# Control of change in volume per atom in Ag (bcc) by pressure

Problem: determine the pressure that gives Ag (bcc) a change in volume per atom of -6.1 % ± 0.3 %. Method: EAM, as run in LAMMPS 22 Jul 2025. For this question, the available settings are 2.5, 5, 7.5 and 10 GPa only.

Starting at 2.5 GPa, the calculation gives -2.3 %. An extreme setting was used first, and the value it produced is above the target. Because no setting lies further out, the search proceeds inward to 5 GPa, which gives -4.3 %.

The last two results, joined by a straight line, meet the target at about 7.2 GPa. At 7.5 GPa, the available setting closest to this, the result is -6.2 %. This is within the tolerance, so the search ends.